### Search over biaxial strain in its plane for a chosen density of states near the Fermi level of VMoTeS3 (single layer)

The question is which biaxial strain in its plane brings the density of states near the Fermi level of VMoTeS3 (single layer) to 0.736 states/eV per atom, within 0.003 states/eV per atom. Each run uses PBEsol in VASP 6.6.1. Available settings for runs: -2.4, -1.2, 0, +1.2 and +2.4 %, and none in between.

A first calculation at 0 % yields 0.680 states/eV per atom. One run cannot tell which way raises the value. A run at +1.2 % gives 0.605 states/eV per atom. On a straight line through the last two points, the target lies at about -0.9 %. A run at the nearest setting, -1.2 %, gives 0.729 states/eV per atom. Not far enough yet. Continuing to -2.4 % gives 0.736 states/eV per atom. That meets the target of 0.736 states/eV per atom within tolerance. The search stops here, after four runs.